### Looking through caesium-doped crystals for a set value of maximum gap near the Fermi level

Among 13 caesium-doped crystals, we look for one with a maximum gap near the Fermi level of 1.231 eV, to within 0.200 eV. Each candidate is calculated in turn, with PBEsol in VASP.

From earlier calculations we already know the distance to the site's neighbours of each candidate:

```
candidate   crystal structure                      defect  mean distance to neighbours (Å)
KB3H3                   Fm-3m  Cs-doped, cell of 56 atoms                           3.2788
Rb3CuO2                P2_1/c  Cs-doped, cell of 24 atoms                           3.0039
CaClF                  P4/nmm  Cs-doped, cell of 24 atoms                           2.8119
Rb2Pt3S4                 Fmmm  Cs-doped, cell of 36 atoms                           3.7955
BaSr3F8                 Pm-3m  Cs-doped, cell of 24 atoms                           2.8084
RbYS2                    R-3m  Cs-doped, cell of 28 atoms                           3.3268
Rb2PtCl6                Fm-3m  Cs-doped, cell of 36 atoms                           3.5556
K3Nb3B2O12               P31m  Cs-doped, cell of 40 atoms                           3.1256
Ba2SrTi3O9               Amm2  Cs-doped, cell of 30 atoms                           2.9214
K3NaS2O8                P-3m1  Cs-doped, cell of 42 atoms                           2.7792
KCl                 rock salt  Cs-doped, cell of 32 atoms                           3.2868
KNaMg2F6               P4/mmm  Cs-doped, cell of 40 atoms                           2.9075
K2PtCl6                 Fm-3m  Cs-doped, cell of 36 atoms                           3.5268
```

For caesium-doped crystals, earlier results suggest a simple rule: a larger distance to the site's neighbours mostly means a smaller maximum gap near the Fermi level. We follow it here.

The first candidate is Cs-doped BaSr3F8, and its maximum gap near the Fermi level comes out as 6.625 eV. Above the target, so we choose Cs-doped Rb2PtCl6, whose distance to the site's neighbours of 3.5556 Å is larger, and obtain 1.816 eV. Too high, so we move to a larger distance to the site's neighbours and try Cs-doped Rb2Pt3S4 (3.7955 Å), which gives 1.359 eV. This is the crystal we were looking for, found after three runs.